**A search among crystals that contain tantalum for a chosen volume per atom**

The task is to identify, from 11 crystals that contain tantalum, a crystal whose volume per atom equals 8.9 Å³ within 0.6 Å³. I proceed candidate by candidate, calculating the volume per atom with r2SCAN+rVV10 in VASP 6.6.1.

The candidates and their known mean atomic masses are as follows.

```
candidate                 mean atomic mass (u)
Ta3V2CrC6 (P-6)                           64.1
Ta2WCN2 (Amm2)                            97.6
Ta2Mo2Te7Se (Pm)                         127.2
TiTaTe4 (P-3m1)                          123.2
TiTaSi2 (P4/mmm)                          71.2
Li3TaO4 (I-43m)                           33.2
Ta3Ge2Pb3C4 (P3m1)                       113.1
KTaO3 (cubic perovskite)                  53.6
TaW3 (P2/m)                              183.1
TaNb2WC2 (P3m1)                           95.8
TaN (P-62m)                               97.5
```

Earlier results for crystals that contain tantalum show that those with a higher mean atomic mass mostly have a larger volume per atom. I use this to guide the choice of the next candidate.

The search starts with TaN. Its volume per atom is 11.4 Å³. Too high. The next choice is therefore TiTaSi2, with a lower mean atomic mass of 71.2 u. Its result is 16.6 Å³. Against the tendency I had assumed, TiTaSi2 moves the value away from the target. This shows that the mean atomic mass does not determine everything. The search continues. Since the value exceeds the target, the next candidate should have a lower mean atomic mass. I chose Li3TaO4 (33.2 u) and obtained 9.2 Å³. That matches the target of 8.9 Å³, and the search among the crystals is complete.